CsSnI3 (cubic perovskite): reaching a target energy above the undeformed crystal by varying the biaxial strain in the plane normal to [111]

Our aim is an energy above the undeformed crystal of 2.9 meV/atom for CsSnI3 (cubic perovskite), within 0.2 meV/atom, by choosing the biaxial strain in the plane normal to [111]. We find the right setting through PBE calculations done with the unnamed code. Keep in mind that runs are possible at -2.5, -2, -1.5, -1 and -0.5 % and at no other settings.

Our starting point is -1.5 %. There the result is 1.7 meV/atom. We know that the energy rises as the crystal is deformed further. With the current value too low, this points to -2.5 % as the next setting, and the run there gives 4.4 meV/atom.

Since the target falls between the values at -2.5 % and -1.5 %, the next run is at -2 %, between these two settings. We obtain 2.9 meV/atom. This is within the tolerance, so the search ends here.